Searching crystals of space group Pmm2 for a target density

Which of 11 crystals of space group Pmm2 has a density of 6.7 g/cm³, within 0.3 g/cm³? Each candidate is calculated in turn. The calculations use SevenNet-0 in SevenNet. The mean atomic mass needs no calculation here. The known values are listed below.

```
candidate    mean atomic mass (u)
Zn3Cd3SeS5                  64.39
MnCoNiPd                    69.75
Be3AsP                      26.59
Co2Ni2PdPt3                115.86
CsLiTa2O6                   59.77
CrFePdPt                   102.34
Ba3HfTi2O9                  55.35
Zn11Cd                      69.30
Ni7PtSi4                    59.86
Sr2TaBiO6                   66.12
GaIn3As4                    89.23
```

Earlier results cover crystals of space group Pmm2. In them, a higher density usually accompanies a higher mean atomic mass. That trend guides which candidate comes next.

First candidate: CrFePdPt. The calculation gives 12.4 g/cm³.

That is too high. The next candidate has a lower mean atomic mass. It is Ni7PtSi4, with a mean atomic mass of 59.86 u. It gives 8.6 g/cm³.

The result is above the target. So a crystal with a lower mean atomic mass comes next: Ba3HfTi2O9, at 55.35 u. It yields 6.6 g/cm³.

It matches the target of 6.7 g/cm³. The search stops after three runs.